Finding the thickness of a film with (11-20) faces that gives HfMoN2 (P-6m2) a chosen surface energy

The aim is to find the thickness of a film with (11-20) faces giving HfMoN2 (P-6m2) a surface energy of 1.054 J/m², accurate to 0.009 J/m². Each run is a PET-OMat-S calculation in UPET. Only the settings 4.5, 5.9, 7.4 and 8.9 Å are available for runs.

At 8.9 Å, the first value obtained is 1.015 J/m². The first run used the setting at one end of the range, and its value came out too low. That leaves only the settings on one side, so 5.9 Å is tried next. It gives 1.104 J/m². The runs at 5.9 Å and 8.9 Å lie on either side of the target, so the next one is at 7.4 Å, between them, giving 1.053 J/m². That is within the tolerance, and the search is complete.